## CoRh (R-3m): adjusting the pressure to set the density

The question is at which pressure the density of CoRh (R-3m) reaches 11.206 g/cm³, within 0.010 g/cm³. I answered it with PBEsol calculations in VASP 6.6.1. Runs are restricted to the following settings: 0, 1.5, 3 and 4.5 GPa.

At 0 GPa, the first calculation gives 11.002 g/cm³. So far the value is too low. The next setting follows from the fact that pressure raises the density, which points to 3 GPa. Its result is 11.142 g/cm³.

A straight line through the last two runs reaches the target at about 4.4 GPa. The nearest available setting is 4.5 GPa, which gives 11.211 g/cm³. This is close enough to 11.206 g/cm³, and the search ends after three runs.